# Cu4BiAs3S4 (Pm): biaxial strain in the (001) plane needed for a chosen strain normal to the plane

For Cu4BiAs3S4 (Pm), the biaxial strain in the (001) plane is varied until the strain normal to the plane is -0.9 % within 0.2 %. Each run is a SevenNet-l3i5 calculation in SevenNet. We can run at -1.6, -0.8, +0.8 and +1.6 %, nothing in between.

A first calculation at -1.6 % yields 1.8 %. A crystal that is stretched in a plane usually gets thinner across it. With the current value too high, that points to -0.8 %, which gives 0.9 %. The last two runs give a linear estimate of about +0.80 %. Nearest available: +0.8 %, with -0.9 %. Target reached within the tolerance after three runs, so no further runs are needed.